# Screening of crystals that contain magnesium for a given formation energy

Candidates are taken from 14 crystals that contain magnesium and calculated one by one with VASP 6.6.1 at the RPBE level, until one has a formation energy within 0.07 eV/atom of -0.93 eV/atom. Values of the volume per atom, known from earlier calculations, are:

```json
[
  {"candidate": "Mg2CdHgSe4 (Pmm2)", "volume per atom (Å³)": 29.6},
  {"candidate": "Li4Mg3Bi (Im-3m)", "volume per atom (Å³)": 21.3},
  {"candidate": "BaMg2P2 (P-3m1)", "volume per atom (Å³)": 26.1},
  {"candidate": "Mg2CdO3 (P3m1)", "volume per atom (Å³)": 14.1},
  {"candidate": "MgO2 (fluorite)", "volume per atom (Å³)": 10.5},
  {"candidate": "MgSiSbN (P3m1)", "volume per atom (Å³)": 20.7},
  {"candidate": "BaMg2Sb2 (P-3m1)", "volume per atom (Å³)": 34.2},
  {"candidate": "MgO2 (I4_1/amd)", "volume per atom (Å³)": 13.4},
  {"candidate": "MgO2 (Pa-3)", "volume per atom (Å³)": 10.1},
  {"candidate": "SrMgTi2O6 (Fm-3m)", "volume per atom (Å³)": 12.1},
  {"candidate": "MgO2 (rutile)", "volume per atom (Å³)": 12.2},
  {"candidate": "Li4MgBi3 (I4/mmm)", "volume per atom (Å³)": 24.0},
  {"candidate": "MgO2 (R-3m)", "volume per atom (Å³)": 10.7},
  {"candidate": "MgGeO3 (R-3)", "volume per atom (Å³)": 10.4}
]
```

Earlier results for crystals that contain magnesium show that those with a larger volume per atom mostly have a higher formation energy. This guides the choice of candidates.

1. Candidate 1: Mg2CdO3, result -1.92 eV/atom.
2. The result falls short of the target. The next choice, BaMg2P2, has a larger volume per atom of 26.1 Å³ and gives -0.92 eV/atom.

The crystal sought has been found, after two runs.